### Control of the band gap of MgSiO3 (R32) by strain along [1-100] under uniaxial stress

Calculations with r2SCAN in VASP were used to find the strain along [1-100] under uniaxial stress at which MgSiO3 (R32) has a band gap of 5.46 eV, within 0.01 eV. The calculations used structures that had previously been relaxed with PBE. No setting other than -2.4, -1.2, 0, +1.2 and +2.4 % is accessible to the calculations.

A first calculation at −2.4 % yielded 5.76 eV. The search began at an extreme setting. That run gave a value above the target. All remaining candidates therefore lie on one side. The next run, at −1.2 %, gives 5.71 eV. The last run approached the target but did not reach it. The next run, further along at 0 %, yielded 5.66 eV. The last step went the right way but not far enough, so the next run was at +1.2 %, further on. It gave 5.56 eV. A straight line through the last two runs reaches the target at about +2.4 %. The nearest available setting is +2.4 %, which gave 5.46 eV. This lies within the tolerance of the target value. No further runs are needed.